Biaxial strain in the (110) plane that gives Ba2SnO4 (I4/mmm) the wanted strain normal to the plane

The workflow varies the biaxial strain in the (110) plane for Ba2SnO4 (I4/mmm). It stops when the calculated strain normal to the plane is within 0.200 % of 1.142 %. All runs use MACE-MPA-0 in MACE. Calculations are restricted to the settings -3, -1.5, +1.5 and +3 %.

A first calculation is made at +1.5 %. It returns −1.008 %.

The current value is too low. It is known that a crystal that is stretched in a plane usually gets thinner across it. The search therefore moves to −3 %, which gives 2.377 %.

A straight line through the last two runs reaches the target at about −1.4 %. The nearest available setting is −1.5 %. The run at −1.5 % gives 1.141 %.

The result is close enough to the target. The search finishes after three runs.